A crystal of specified maximum gap near the Fermi level from point defects in crystals that contain silicon

Target: a maximum gap near the Fermi level of 4.148 eV within 0.100 eV, among 13 point defects in crystals that contain silicon. Each candidate is calculated in turn with PBE in GPAW 26.7.0.

The table lists the distance to the site's neighbours of each candidate, as obtained in earlier calculations.

```
candidate  crystal structure                      defect  mean distance to neighbours (Å)
Si2GeO6                   C2                    12.5% Al                           1.7598
SiGeO4                  Cmmm  Cl-doped, cell of 24 atoms                           2.3725
HfSiC2                  P3m1                     5.56% P                           2.3734
Si3SnC4                 P3m1   N-doped, cell of 32 atoms                           2.0465
SiC                     P3m1  Sb-doped, cell of 40 atoms                           2.0681
Si5GeN8                 R-3m  Sb-doped, cell of 28 atoms                           2.0708
Si4GeC5                I-4m2  Al-doped, cell of 50 atoms                           1.9947
SiO2                I4_1/amd                        5% N                           1.8254
Si2GeN4                  R3m   O-doped, cell of 28 atoms                           1.9712
SiGeP2                     –             8.33% Se, sheet                           2.4784
ZrSiC2                  P3m1                    11.1% Ga                           2.1451
Si7Ge5                    Cm  Ga-doped, cell of 24 atoms                           2.4311
Si2Ge                     Cm  Ga-doped, cell of 36 atoms                           2.4253
```

For point defects in crystals that contain silicon, earlier results link a larger distance to the site's neighbours mostly to a smaller maximum gap near the Fermi level. The search uses this to choose candidates.

For Ga-doped Si2Ge, the first candidate, the maximum gap near the Fermi level is 0.280 eV. To bring the value up, Si2GeO6 with 12.5% Al with a smaller distance to the site's neighbours (1.7598 Å) is calculated next: 4.184 eV. The result is within the tolerance, and this crystal is the one sought.